Calculations with rigid-ion Morse in LAMMPS 22 Jul 2025 are used to determine the pressure at which ZrGeO4 (I4_1/a) has a density of 6.196 g/cm³, within 0.020 g/cm³. Calculations are available only at 0, 5, 10 and 15 GPa, so the question can be answered only for these settings.

For the first run, at 0 GPa, the value obtained is 5.985 g/cm³. As the result is too low and pressure raises the density, the search moves to 5 GPa. That run gives 6.102 g/cm³.

According to a linear estimate from the last two runs, the target lies at about 9.0 GPa. A run at the nearest available setting, 10 GPa, gives 6.210 g/cm³. Since the target of 6.196 g/cm³ is met within the tolerance, the search stops here.

The runs described above are listed below in the order in which they were carried out.

\begin{tabular}{lr}
\hline
pressure (GPa) & density (g/cm³) \\
\hline
0 & 5.985 \\
5 & 6.102 \\
10 & 6.210 \\
\hline
\end{tabular}